At which share of V replaced by Nb does the volume per atom of VB2 (P6/mmm) reach 8.77 Å³, within 0.07 Å³? This is answered here by calculations with r2SCAN in VASP. For reference, the available settings are 0, 33.3, 66.7 and 100 %, and no others.

Starting at 33.3 %, the calculation gives 8.33 Å³. The value is below the target, and a single run cannot tell the direction, so we try 0 % next. The result is 7.77 Å³.

A straight line through the last two runs reaches the target at about 59 %. The nearest available setting is 66.7 %, which gives 8.81 Å³. That is close enough to the target of 8.77 Å³, and the search stops here.